A formation energy of -0.21 eV/atom, within 0.03 eV/atom, is the target. The 14 candidates are crystals that contain arsenic, and each is calculated individually with PBE in Quantum ESPRESSO 7.5.

The candidates and their known mean atomic masses are listed below.

<table>
<tr><th>candidate</th><th>structure</th><th>mean atomic mass (u)</th></tr>
<tr><td>Ga4In4Sb3As3P2</td><td>C2</td><td>86.9</td></tr>
<tr><td>Al2Ga3Sb3As2</td><td>R3m</td><td>77.8</td></tr>
<tr><td>AlTlAsP</td><td>P3m1</td><td>84.3</td></tr>
<tr><td>AlGa2InAs4</td><td>R3m</td><td>72.6</td></tr>
<tr><td>Ga3As2P</td><td>P3m1</td><td>65.0</td></tr>
<tr><td>Al5GaAs2P4</td><td>Pm</td><td>39.9</td></tr>
<tr><td>GaIn4Sb2As3</td><td>R3m</td><td>99.7</td></tr>
<tr><td>Al2In3As4P</td><td>Cm</td><td>72.9</td></tr>
<tr><td>Al2Ga2Sb3As</td><td>Amm2</td><td>79.2</td></tr>
<tr><td>As2TeS2</td><td>I4_1md</td><td>68.3</td></tr>
<tr><td>Cu2AuAsS4</td><td>P-42m</td><td>65.9</td></tr>
<tr><td>LiPd2AsO4</td><td>P4/nmm</td><td>44.8</td></tr>
<tr><td>Ga8Sb3As5</td><td>Cm</td><td>81.1</td></tr>
<tr><td>BiAsO4</td><td>Cmmm</td><td>58.0</td></tr>
</table>

For crystals that contain arsenic, earlier results link mean atomic mass and formation energy. Those with a higher mean atomic mass mostly have a higher formation energy. This relation guides the choice. The first calculation is for Al2Ga3Sb3As2. It yields a formation energy of -0.25 eV/atom. A result that is too low calls for a higher mean atomic mass. The candidate Al2Ga2Sb3As has 79.2 u. It yields -0.21 eV/atom. The result meets the target of -0.21 eV/atom within the tolerance. This crystal is the one sought, and the search ends after two runs.